For AlInCdTe4 (I-4), the pressure is adjusted until the calculated density lies within 0.02 g/cm³ of 5.69 g/cm³. All runs use PBEsol in VASP. The set of permitted settings is restricted to 0, 1, 2 and 3 GPa.

Starting at 0 GPa, the result is 5.51 g/cm³. Present result: too low. Relevant relation: pressure raises the density. Next setting: 2 GPa. Result at 2 GPa: 5.85 g/cm³.

Assuming a straight line through the last two results, the target lies near 1.1 GPa. The run is made at the closest available setting, 1 GPa, and gives 5.69 g/cm³. The tolerance is met, and no further runs are needed. The search took three runs.